### The effective electron mass of crystals of three elements compared with a target value

Among 9 crystals of three elements, a crystal with an effective electron mass of 0.564 mₑ, within 0.020 mₑ, is sought. Calculations with GLLB-SC in GPAW 26.7.0 are carried out for one candidate after another. Relaxation of the crystal structures had been carried out with PBE in advance. Earlier calculations provide the minimum direct gap of every candidate. The values are shown below.

| candidate | structure | minimum direct gap (eV) |
|---|---|---|
| CaPbTe2 | P4/mmm | 1.812 |
| BiVO4 | I4_1/amd | 3.884 |
| CdPbF4 | P4/mmm | 5.809 |
| ZnCdTe2 | R3m | 1.194 |
| ZrSi2O6 | C2 | 9.081 |
| Al3InN4 | Pm | 3.457 |
| Hf3SnO8 | P4/mmm | 3.690 |
| MgZnO2 | Cm | 4.151 |
| Al5GaN6 | P3m1 | 5.227 |

A trend known from earlier results for crystals of three elements was used: a larger minimum direct gap mostly goes with a larger effective electron mass.

First, ZrSi2O6 is calculated, giving an effective electron mass of 0.635 mₑ.

Since the value is too high, a candidate with a smaller minimum direct gap is chosen. CdPbF4 (5.809 eV) gives 0.576 mₑ.

The target of 0.564 mₑ is matched within the tolerance by this crystal, and the search was closed after two runs.